Finding the strain along [010] under uniaxial stress at which MgZn7O8 (Pm) reaches a target transverse strain

Which strain along [010] under uniaxial stress gives MgZn7O8 (Pm) a transverse strain of -0.29 %? We accept results within 0.07 %. The calculations use LAMMPS with rigid-ion Morse. Only a fixed set of settings can be used. These are -1.6, -0.8, +0.8 and +1.6 %.

The first setting is +1.6 %. It gives -0.68 %. The last run gives a value that is too low. The next setting follows from the fact that a crystal that is stretched in one direction usually shrinks across it. It is -0.8 %, and it gives 0.33 %. The linear estimate from the last two runs is about +0.67 %. The closest setting we can use is +0.8 %. There the result is -0.33 %. The result lies within the tolerance of the target value. We stop.